The biaxial strain in the (001) plane is sought at which VWMo2S8 (Pmm2) has a density of 5.42 g/cm³, to within 0.02 g/cm³. The density is calculated with PBE+D3(BJ) using VASP. Calculations are available only at the following settings: 0, +1.5, +3 and +4.5 %.

At 0 %, the first run yields 5.56 g/cm³. It is known that stretching a crystal usually lowers its density. As the value was too high, the search moved to +3 %, and the result was 5.28 g/cm³. A straight line through the last two runs reaches the target at about +1.5 %. The nearest available setting is +1.5 %, which gives 5.42 g/cm³. This meets the target: at +1.5 %, the value is 5.42 g/cm³, found after three runs.